The pressure is adjusted until the transverse speed of sound of Cr (bcc) lies within 0.01 km/s of 3.52 km/s. Each run uses PET-OMAD-S as implemented in UPET. The available runs cover the settings 0, 2, 4, 6 and 8 GPa. No other setting can be run.

Starting at 6 GPa, the calculation returns 3.56 km/s. This value is too high. A single run does not show which way to go, so a second run is made at 2 GPa. It gives 3.49 km/s.

Following a straight line through the two latest results, the target should lie near 3.7 GPa. The run is made at 4 GPa and yields 3.52 km/s. With 3.52 km/s at 4 GPa, the target is reached. This took three runs.

The complete set of runs is given below in the order of execution.

```
pressure (GPa)  transverse speed of sound (km/s)
6                                           3.56
2                                           3.49
4                                           3.52
```